### Searching among crystals of space group P-4m2 for a chosen band gap

This section asks which of 9 crystals of space group P-4m2 reaches a band gap of 2.97 eV, to within 0.09 eV. Candidates are calculated one by one with PBE0 in VASP. Structural relaxation preceded these calculations and was done with PBEsol. The following table lists the mean atomic mass, which is known for every candidate.

| candidate | mean atomic mass (u) |
|---|---|
| Cu2IBr | 83.47 |
| CdZnS2 | 60.48 |
| NaAgHgTe2 | 117.33 |
| ZrTiNi2Sn2 | 82.32 |
| KNaHgTe2 | 103.58 |
| LaTaO4 | 63.98 |
| AlGaBi2 | 128.67 |
| YGaN2 | 46.66 |
| Hf2NiPtGe2 | 126.00 |

For crystals of space group P-4m2, earlier results link mean atomic mass and band gap. Those with a higher mean atomic mass mostly have a smaller band gap. This relation guides the choice.

1. The search starts with LaTaO4, which gives 4.26 eV.
2. Since the result lies above the target, a crystal with a higher mean atomic mass is taken next: KNaHgTe2, at 103.58 u, which gives 1.16 eV.
3. A straight line through the last two points indicates a mean atomic mass of about 80.46 u, and ZrTiNi2Sn2, whose mean atomic mass of 82.32 u is the nearest among the rest, returns 1.37 eV.

The three runs did not yield a crystal that meets the target of 2.97 eV. On the basis of the results and the search rule, such a crystal would have a mean atomic mass between 63.98 u and 82.32 u. There is no remaining candidate in that range. The closest value obtained was 4.26 eV, for LaTaO4.